# Which of the films that contain palladium meets a target maximum atomic spin moment?

Among 9 films that contain palladium, we seek one with a maximum atomic spin moment of 2.016 μB to within 0.050 μB, calculating the maximum atomic spin moment with LDA in GPAW for one candidate at a time. The calculations employ structures relaxed in advance with PBEsol. The table below gives the density of states near the Fermi level of each candidate, taken from previous calculations.

| candidate | crystal structure | film | DOS within 0.2 eV of the Fermi level (states/eV per atom) |
|---|---|---|---|
| CoPd(001) | – | 9 Å, Pd at the surface | 1.351 |
| Fe2CoPd(110) | P4/mmm | 5.7 Å | 0.762 |
| Co3Pd2Ir(100) | – | 8 Å, Ir at the surface | 1.354 |
| Ni2Pd3(111) | – | 11 Å, Ni at the surface | 2.022 |
| Ni2Pd(100) | Immm | 6.5 Å | 1.867 |
| NiPd(001) | – | 9 Å, Pd at the surface | 1.583 |
| Co2Pd3(111) | – | 11 Å, Co at the surface | 1.268 |
| Co2PdPt(001) | – | 9 Å, Pt at the surface | 1.285 |
| Ni2PdPt(001) | – | 9 Å, Pt at the surface | 1.647 |

For films that contain palladium, earlier data suggest that the maximum atomic spin moment is mostly smaller where the density of states near the Fermi level is higher, which is used to direct the search. NiPd(001) is calculated first and gives 0.822 μB. As this falls short of the target, a crystal with a lower density of states near the Fermi level is chosen next: Fe2CoPd(110), with 0.762 states/eV per atom, which gives 2.860 μB. As this exceeds the target, a crystal with a higher density of states near the Fermi level is chosen next: Co2Pd3(111), with 1.268 states/eV per atom, which gives 1.985 μB. As this matches the target within the tolerance, the crystal sought has been found and the search terminates.